Sought: the pressure at which GeCl3 (R-3) has an energy of the first bright exciton of 5.679 eV, within 0.005 eV. Calculations with G0W0+BSE in VASP 6.6.1. Structures were relaxed beforehand with HSE06+D3. Of all settings, only 0, 1, 2, 3 and 4 GPa can be used for runs.

Run 1 at 0 GPa: 5.547 eV.

1 GPa is tried next, as the first run, made at the outermost setting, came out too low and left settings on one side only. Result: 5.615 eV.

A straight line through the last two results points to about 1.9 GPa. The nearest setting, 2 GPa, gives 5.647 eV.

By a straight line through the last two runs, the target lies at about 3.0 GPa. Run at 3 GPa, the nearest available: 5.665 eV.

The last two runs, joined by a straight line, put the target near 3.8 GPa. At 4 GPa, the closest setting available: 5.677 eV.

That matches 5.679 eV within tolerance, and the search stops here, after five runs.